Here we search among 15 crystals of space group P-3m1 that contain nitrogen for a crystal with a minimum direct gap of 2.241 eV, give or take 0.070 eV. Each candidate is calculated separately with PBEsol in VASP. The formation energy of each candidate is already known from earlier calculations, and the table below lists it.

\begin{tabular}{lr}
\hline
candidate & formation energy (eV/atom) \\
\hline
GaInN2 & -0.056 \\
YInN2 & -0.874 \\
Ga2InN3 & -0.027 \\
ScGaBN3 & -0.369 \\
Y2InN3 & -1.221 \\
BaHfN2O8 & -1.447 \\
YAl5N6 & -1.325 \\
YIn2N3 & -0.547 \\
ScAlBN3 & -0.723 \\
Sc2Al3InN6 & -1.278 \\
SrZn2N2 & -0.395 \\
YGa5N6 & -0.382 \\
Li2ZrN2 & -1.264 \\
Mg2CdN2 & -0.328 \\
Zr2CN4 & -1.217 \\
\hline
\end{tabular}

Earlier results for crystals of space group P-3m1 that contain nitrogen show that those with a higher formation energy mostly have a smaller minimum direct gap, and we can use this to guide our choice.

1. A first calculation for ScGaBN3 gives 0.733 eV.
2. That falls short of the target, so we move to a lower formation energy and calculate BaHfN2O8 (-1.447 eV/atom). The result is 3.111 eV.
3. Estimate by straight line: formation energy ≈ -1.053 eV/atom. Next Zr2CN4 (-1.217 eV/atom): 2.235 eV.

This crystal therefore meets the target of 2.241 eV within the tolerance, and the search stops after three runs.